## Finding the biaxial strain in its plane that gives MoTe2 (single layer) a target minimum direct gap

At which biaxial strain in its plane does the minimum direct gap of MoTe2 (single layer) come to 0.9 eV, within 0.1 eV? We answer this with calculations using WC in FLEUR. The structures come from a prior relaxation with LDA. We restrict the calculations to the settings 0, +1, +2 and +4 %, since the setup admits no others.

The first run, at 0 %, gives 1.3 eV. An extreme setting opens the search, and its result exceeds the target. The remaining candidates therefore all lie on one side. The protocol now runs +2 % and records 1.1 eV. A straight line through the two latest runs points to about +4.0 %. The closest available setting, +4 %, returns 0.9 eV. The result meets the target of 0.9 eV within the tolerance, so the search stops here.